The aim of this part of the work was to locate the biaxial strain in the (100) plane for which the volume per atom of SiO2 (rutile) equals 7.68 Å³ within a tolerance of 0.01 Å³. The calculations were carried out with BKS in LAMMPS. Since runs are possible only at -1, -0.5, 0, +0.5 and +1 %, the answer is restricted to these values.

The first calculation, at 0 %, gives 7.62 Å³.

It is known that stretching a crystal usually gives it more volume. As the current result was too low, this pointed to +0.5 % as the next setting, and the run there gave 7.67 Å³.

This value lies within the tolerance, so the search was complete after two runs.